Among 8 crystals of space group P-6m2, we look for one with a Fermi velocity of 6.4 ×10⁵ m/s ± 0.1 ×10⁵ m/s. Candidates are calculated one by one with rSCAN in VASP. The geometries come from a prior relaxation with PBEsol.

Already known for every candidate is its mean atomic mass:

<table>
<tr><th>candidate</th><th>mean atomic mass (u)</th></tr>
<tr><td>Co3Cu</td><td>60.09</td></tr>
<tr><td>VMoN2</td><td>43.73</td></tr>
<tr><td>TiMoN2</td><td>42.96</td></tr>
<tr><td>ZrMoN2</td><td>53.80</td></tr>
<tr><td>CrMoN2</td><td>43.99</td></tr>
<tr><td>TaNbC2</td><td>74.47</td></tr>
<tr><td>ZrWN2</td><td>75.77</td></tr>
<tr><td>CuAgN</td><td>61.81</td></tr>
</table>

Earlier results for crystals of space group P-6m2 show that those with a higher mean atomic mass mostly have a higher Fermi velocity. This guides the choice. The first candidate is CrMoN2. Its Fermi velocity comes out as 2.6 ×10⁵ m/s. Since the value is too low, the next candidate has a higher mean atomic mass: TaNbC2, with 74.47 u. Result: 6.2 ×10⁵ m/s. The result is below the target. A higher mean atomic mass is needed, so ZrWN2 (75.77 u) comes next and gives 6.4 ×10⁵ m/s. This crystal meets the target 6.4 ×10⁵ m/s, and the search ends.